### The band gap of crystals of space group Cm that contain nitrogen and the closest match to a target

Which of 12 crystals of space group Cm that contain nitrogen has a band gap of 0.715 eV, within 0.100 eV? The band gap is calculated with PBE in GPAW, one candidate at a time. Structural relaxation preceded these calculations and used PBEsol. The mean atomic mass of each candidate is already known:

```
candidate   mean atomic mass (u)
Al2GaB3N6                   20.0
Zr3Hf3N4                    86.5
Al3B3AsN5                   21.5
Zr2N2O                      45.3
GaIn5As3N3                  75.9
AlGa3B2N6                   28.5
Y3AlGa2N6                   43.1
TiMoCN                      42.5
Ga3B3AsN5                   32.2
In4AsN3                     72.0
Ga6PN5                      43.3
In3B3AsN5                   43.5
```

For crystals of space group Cm that contain nitrogen, earlier results link a higher mean atomic mass to a smaller band gap in most cases. The choice of the next candidate follows this trend.

For the first candidate, Zr3Hf3N4, the band gap comes out as 0.000 eV. Since the value lies below the target, GaIn5As3N3 is chosen next for its lower mean atomic mass of 75.9 u. It yields 0.000 eV. The value is too low. With a lower mean atomic mass of 72.0 u, In4AsN3 is next and gives 0.000 eV. This is too low, so the next candidate has a lower mean atomic mass: In3B3AsN5, at 43.5 u. It gives 0.000 eV. The result is too low. A crystal with a lower mean atomic mass follows, Ga3B3AsN5 at 32.2 u, and gives 0.659 eV. Its result meets the target of 0.715 eV within the tolerance, and the search among the crystals ends.